Screening crystals that contain tellurium for a target band gap

Sought among 9 crystals that contain tellurium: a band gap of 2.0 eV, within 0.1 eV. Candidates are calculated one at a time with TM in VASP 6.6.1. Structures were relaxed beforehand with HSE06.

Mean atomic mass, already known, for each candidate:

| candidate | mean atomic mass (u) |
|---|---|
| Sn2Te5 (C2/m) | 125.06 |
| CdCu2SiTe4 (I-42m) | 97.25 |
| ZnAlSbTe (R3m) | 85.43 |
| Sc6TeO12 (R-3) | 31.02 |
| ZnBeTe2 (I-42d) | 82.40 |
| Bi2TeO2 (I4/mmm) | 115.51 |
| CdCu2SiTe4 (Ama2) | 97.25 |
| GaBiTeO6 (P312) | 55.81 |
| AlCuTe2 (I-42d) | 86.43 |

Previous results for crystals that contain tellurium mostly pair a higher mean atomic mass with a smaller band gap, and candidates are chosen accordingly.

Starting with CdCu2SiTe4 (Ama2): band gap 0.5 eV. Since the result falls short, the next pick has a lower mean atomic mass: GaBiTeO6 at 55.81 u, yielding 2.6 eV. Above the target, so a higher mean atomic mass is tried next. ZnBeTe2, at 82.40 u, gives 2.0 eV. This crystal is the one looked for, and the search ends here.